How to tune the lattice parameter a of Hg4Te3Se (Pmm2) through the share of Te replaced by S

For Hg4Te3Se (Pmm2), we want to find the share of Te replaced by S at which the lattice parameter a comes to 4.166 Å, within 0.020 Å. We answer this with calculations using Stillinger-Weber in LAMMPS. We cannot choose any setting we like here. The only ones we can run are 0, 33.3, 66.7 and 100 %.

As a starting point we choose 66.7 %, and the calculation gives 4.259 Å. The value is above the target. With only one result, we do not yet know which direction lowers it, so we try 33.3 % next and get 4.374 Å.

A straight line through the last two runs reaches the target at about 94 %. The nearest setting available is 100 %, and it gives 4.178 Å. That result lies within the tolerance, and we can stop here. The search took three runs.

The following table gathers the runs we have just walked through, from first to last.

```
share replaced (%)  a (Å)
66.7                4.259
33.3                4.374
100                 4.178
```